A search is made among 12 crystals that contain gallium for a shear modulus of 28 GPa, within 4 GPa. One candidate at a time is calculated, with PBEsol in the unnamed plane-wave code.

Earlier calculations give the following values of formation energy for the candidates.

```
candidate          formation energy (eV/atom)
AlGa2In3P6 (P3m1)                     -0.2980
V3Ga2WC2 (P3m1)                       -0.4671
Ga2InBi2P (P3m1)                       0.0477
NbMnGaCo (F-43m)                      -0.2744
Sc2GaCu (P4/mmm)                      -0.4665
Ga2O3 (R-3)                           -1.8633
Ga2GeO5 (C2/c)                        -1.8188
AlGa5N6 (P3m1)                        -0.7314
GaIn3SbAs3 (Amm2)                     -0.1309
Ga2SiS (I-42d)                        -0.2706
Ga5Sb3P2 (R3m)                        -0.1594
GaAgSe2 (I-42d)                       -0.4119
```

Previous results for crystals that contain gallium indicate that a higher formation energy mostly comes with a lower shear modulus. Candidates were chosen with this in mind. The first candidate is Sc2GaCu, with a shear modulus of 46 GPa. Since the last value exceeds the target, a candidate with a higher formation energy is chosen. Ga5Sb3P2 (-0.1594 eV/atom) gives 36 GPa. The value lies above the target. A higher formation energy is therefore sought, and Ga2InBi2P, at 0.0477 eV/atom, gives 18 GPa. A straight line through the last two points meets the target at a formation energy of about -0.0674 eV/atom. GaIn3SbAs3 is taken as nearest, at -0.1309 eV/atom, and gives 26 GPa. The target of 28 GPa is met by this crystal. The search is complete after four runs.